# Biaxial strain in the (100) plane as a means of setting the maximum zone-centre phonon frequency without LO shift of Sn2SeS3 (Cm)

Using the unnamed code at the PBE+D3(BJ) level, we search for the biaxial strain in the (100) plane at which the maximum zone-centre phonon frequency without LO shift of Sn2SeS3 (Cm) equals 329.2 cm⁻¹ within 1.0 cm⁻¹. Runs could be performed exclusively at -1.5, -0.75, 0, +0.75 and +1.5 %, and no intermediate settings were considered.

We begin at 0 %, which gives 318.9 cm⁻¹. The first value is below the target, and a single point cannot show the trend. A run at -0.75 % therefore follows, giving 324.2 cm⁻¹. The straight line through the preceding two runs meets the target at roughly -1.46 %. At the nearest available setting, -1.5 %, the result is 329.6 cm⁻¹. With this result inside the tolerance, the search is complete after three runs in total.